The task is to find which of 14 crystals of space group P-6m2 has an elastic constant C12 of 172 GPa, to within 5 GPa. The elastic constant C12 is calculated for one candidate at a time with PET-OMat-S in UPET 0.3.1.

For each candidate, the mean nearest-neighbour distance from previous calculations is tabulated below.

```
candidate    mean nearest-neighbour distance (Å)
In2CuAg                                   2.8445
AgPd2Sn                                   2.7195
Co2NiSiGe                                 2.3575
Ti2Ta2VN5                                 2.1521
ScMn6Si3Sn3                               2.5867
In2Ni3Pd                                  2.5719
Ta4WN5                                    2.2193
Cu2AuSn                                   2.5745
MgHfCu2O4                                 2.0596
W5Mo2N7                                   2.1878
TaSbS2                                    2.5650
Sr2Cd5Pt5                                 2.8839
ZnPd4Pb                                   2.6600
TiCo6W                                    2.4910
```

Earlier results for crystals of space group P-6m2 show that those with a larger mean nearest-neighbour distance mostly have a lower elastic constant C12. This guides the choice of candidates. We began with Cu2AuSn, which gives 101 GPa. Next comes W5Mo2N7, chosen for its smaller mean nearest-neighbour distance of 2.1878 Å because the last result was too low, and it yields 211 GPa. From the last two results, a linear estimate puts the target at a mean nearest-neighbour distance of roughly 2.3249 Å. Among those left, Co2NiSiGe is nearest with 2.3575 Å. It yielded 180 GPa. The straight line through the two latest results meets the target at a mean nearest-neighbour distance of about 2.4013 Å. Among the remaining crystals TiCo6W, with 2.4910 Å, is closest, and its result is 152 GPa. Search closed after four runs. On the results to date and the rule used to guide the search, the required crystal should have a mean nearest-neighbour distance between 2.3575 Å and 2.4910 Å. None of the candidates not yet tried falls within that range. The nearest result was that of Co2NiSiGe, at 180 GPa.